Which of these 11 crystals with the spinel structure reaches an effective electron mass of 0.529 mₑ (within 0.020 mₑ)? We check one candidate after another with PBEsol calculations in VASP. Earlier calculations give the minimum direct gap for each candidate:

```
candidate  minimum direct gap (eV)
Sc2CdS4                       0.79
Mg2SnO4                       1.98
MgIn2S4                       1.74
Sc2CdSe4                      0.33
Al2HgS4                       1.32
MnAl2O4                       2.34
MgRh2O4                       1.05
Sc2ZnO4                       2.96
Mg2SiO4                       4.93
La2CdS4                       1.01
Na2WO4                        4.94
```

For crystals with the spinel structure, earlier results suggest that the minimum direct gap and the effective electron mass tend to rise together: a larger minimum direct gap mostly means a larger effective electron mass. That guides which candidate to try.

First up is Sc2CdSe4, with an effective electron mass of 0.135 mₑ.

To bring the value up, we choose a crystal with a larger minimum direct gap, namely Na2WO4 (4.94 eV). The result is 0.520 mₑ.

So this crystal matches within the tolerance, and the search stops here.